**SnS2 (CdI2 type): steering its band gap with the number of layers**

Calculations with revPBE in FLEUR MaX-R8.1 are used to find the number of layers at which the band gap of SnS2 (CdI2 type) comes to 1.63 eV, within 0.01 eV. The structures themselves come from an earlier relaxation with PBE+D3(BJ). The available runs cover 1, 2, 3 and 5 layers and nothing in between.

We start at 3 layers and obtain 1.53 eV. To see which way the value moves after a first result that is too low, we add a run at 1 layer and obtain 1.63 eV. That meets the target: at 1 layer, the value is 1.63 eV, after two runs in all.